**Finding the pressure at which Ru (hcp) reached a chosen electron mean free path at 300 K**

For Ru (hcp), the pressure was varied to bring the electron mean free path at 300 K to 10.2 nm, within 0.1 nm. Each run was an r2SCAN calculation in the unnamed plane-wave code. For this question, the available settings were 0, 4, 8, 12 and 16 GPa, and each run used one of these values.

I started at 4 GPa, which gave 9.0 nm. The value was below the target. Since one run could not show the direction, a second run was made at 8 GPa, which gave 9.4 nm. A linear estimate from the last two runs put the target at about 16.0 GPa. The closest setting available was 16 GPa, and the run there gave 10.2 nm. As this was close enough to 10.2 nm, the search was finished.